This section reports on a search among 11 crystals of three elements for one with a band gap of 3.413 eV, with a tolerance of 0.100 eV. Each candidate is calculated in turn with r2SCAN in VASP 6.6.1.

Earlier calculations give the following values of the mean nearest-neighbour distance for the candidates.

\begin{tabular}{lrr}
\hline
candidate & structure & mean nearest-neighbour distance (Å) \\
\hline
HfTaN & Pmn2\_1 & 2.18 \\
Rb2PbCl6 & Fm-3m & 2.78 \\
Mg3ZnS4 & P4/mmm & 2.56 \\
GaHO2 & P2\_13 & 1.37 \\
CaPd2P2 & I4/mmm & 2.48 \\
LuAlO3 & P2\_1/m & 1.97 \\
ZnWO4 & P2/c & 1.88 \\
Cd2SiO4 & I-42d & 1.80 \\
ZnSiCl6 & P-3 & 2.25 \\
Al2CoNi & P2\_1 & 2.38 \\
Hf3NbO8 & Cmmm & 2.17 \\
\hline
\end{tabular}

For crystals of three elements, a larger mean nearest-neighbour distance has mostly been accompanied by a smaller band gap in earlier results. This relation is used to direct the search.

The first candidate is Al2CoNi, whose band gap comes out as 0.000 eV. Since the value falls short of the target, the next candidate was chosen with a smaller mean nearest-neighbour distance. This is GaHO2, at 1.37 Å, and the result was 3.438 eV. As this agrees with the target of 3.413 eV, the crystal in question is the one sought, found after two runs.